Which of 9 crystals that contain phosphorus has a maximum atomic spin moment of 6.6 μB, within 0.2 μB? To find out, we calculate the maximum atomic spin moment with PBE+U in VASP 6.6.1, one candidate at a time.

The following table gives, for each candidate, the volume per atom found in earlier calculations.

| candidate | structure | volume per atom (Å³) |
|---|---|---|
| Mn2NiP2O8 | P2_1/c | 12.2 |
| RbCoPO4 | R-3 | 15.0 |
| EuNi5P3 | Cmcm | 13.5 |
| Co2AgP2O8 | P2_1/c | 12.4 |
| Gd3Pd7P4 | C2/m | 17.1 |
| GdYNi2P8 | I4/mmm | 18.6 |
| SrEu2Co6P6 | Immm | 16.4 |
| LiFePO4 | Pnma | 10.8 |
| Ni3PO7 | R3m | 11.7 |

A useful guide here comes from earlier results for crystals that contain phosphorus. In these, a larger volume per atom is mostly found together with a larger maximum atomic spin moment, and we chose candidates accordingly.

The calculation for Gd3Pd7P4, the first candidate, gives 6.9 μB. We need to bring the value down, so the next crystal should have a smaller volume per atom. We pick SrEu2Co6P6 (16.4 Å³) and get 6.7 μB. This crystal fulfils the target of 6.6 μB. It is the one we were looking for, found after two runs.